What we set out to find was the biaxial strain in the (0001) plane that brought the volume per atom of Al2O3 (R-3c) to 8.583 Å³ within 0.020 Å³, using PBE calculations in VASP 6.6.1. Only the settings -3.6, -2.4, -1.2 and 0 % are admissible for the calculations.

To begin with we ran at 0 %, and the result was 8.755 Å³. Since stretching a crystal usually gives it more volume, and our value was too high, we went to −2.4 % next. It came out at 8.437 Å³. Going by a straight line through the two latest results, the target sat at roughly −1.3 %. The closest setting on offer was −1.2 %, which came out at 8.595 Å³. So we had hit the target within the tolerance and stopped.